The task is to find the strain along [100] under uniaxial stress at which Zr2Hf3CrN6 (P2/m) has a mean nearest-neighbour distance of 2.183 Å, to within 0.001 Å. The calculations use PBEsol in VASP. Keep in mind that runs exist only for -1, 0, +1 and +2 %, so the answer must be one of these settings.

A first calculation at 0 % yields 2.188 Å. The value so far is too high. Since stretching a crystal usually moves its atoms apart, the next setting to try is −1 %, which gives 2.184 Å. Since this lies within the tolerance, the search is finished.